## Mo4Te3S5 (Cm): setting the band gap by biaxial strain in the (100) plane

For Mo4Te3S5 (Cm), we search for the biaxial strain in the (100) plane that gives a band gap of 0.58 eV, with a tolerance of 0.01 eV. The calculations use GLLB-SC in GPAW 26.7.0. The geometries come from an earlier relaxation with PBE+D3(BJ). The available settings are -1.5, -1, -0.5 and 0 %. Nothing in between can be computed.

At 0 %, our first calculation gives 0.86 eV. The first run used the setting at one end of the range, and its result was already too high. That leaves only the settings on one side, so the next run uses -1 %, which gives 0.68 eV. From the last two runs, a linear estimate puts the target at roughly -1.56 %. We run at -1.5 %, as close as we can get, and obtain 0.58 eV. This is within the tolerance of the target, so the search stops here.